To identify a crystal with a maximum zone-centre phonon frequency without LO shift of 725.48 cm⁻¹ (tolerance 10.00 cm⁻¹) among 13 crystals of space group Cm, PET-OMat-S calculations were run in UPET 0.3.1 for one candidate at a time. Previously calculated values of the mean nearest-neighbour distance for the candidates are summarised below.

| candidate | mean nearest-neighbour distance (Å) |
|---|---|
| Ge7C | 2.2514 |
| Si7Ge5 | 2.3924 |
| Ge2Bi2Te3S2 | 2.6478 |
| NbW2Si5Sn | 2.6454 |
| ZnInAgTe3 | 2.7183 |
| Al3In2Sb3As2 | 2.6223 |
| MnCdS2 | 2.4582 |
| In4AsP3 | 2.5927 |
| Sc2Ge2Te4S | 2.7472 |
| MgFeSe2 | 2.5011 |
| Al5GaSb4P2 | 2.5427 |
| Ge7Te3Se3S | 2.6296 |
| Si5Ge4PbC2 | 2.1498 |

The choice was guided by earlier results for crystals of space group Cm, in which a larger mean nearest-neighbour distance mostly went with a lower maximum zone-centre phonon frequency without LO shift. A first calculation for Ge7Te3Se3S yielded a maximum zone-centre phonon frequency without LO shift of 239.53 cm⁻¹. Since the value fell short of the target, the next candidate had a smaller mean nearest-neighbour distance. This was Si5Ge4PbC2 (2.1498 Å), which gave 727.01 cm⁻¹. This value agreed with the target of 725.48 cm⁻¹ within the tolerance, and the crystal was taken as the one sought.